**Finding the strain along [001] under uniaxial stress at which Sr2ZrSnO6 (I4/m) reaches a chosen band gap**

Calculations with LDA (VWN) in FLEUR MaX-R8.1 are used to find out which strain along [001] under uniaxial stress brings the band gap of Sr2ZrSnO6 (I4/m) to 4.08 eV, to within 0.01 eV. The crystal structures used here had been relaxed beforehand with a different method, PBEsol. Only a fixed set of settings is available for the runs, namely -1.6, -0.8, 0, +0.8 and +1.6 %.

A first run is made at 0 %, and it gives 4.04 eV. Because the result is too low and the direction is not yet known, a second run is made at +1.6 %. This gives 3.95 eV. From the last two runs, a straight line would reach the target near -0.71 %. Since the nearest available setting is -0.8 %, the next run uses it and gives 4.08 eV. With this value inside the tolerance, the search is finished.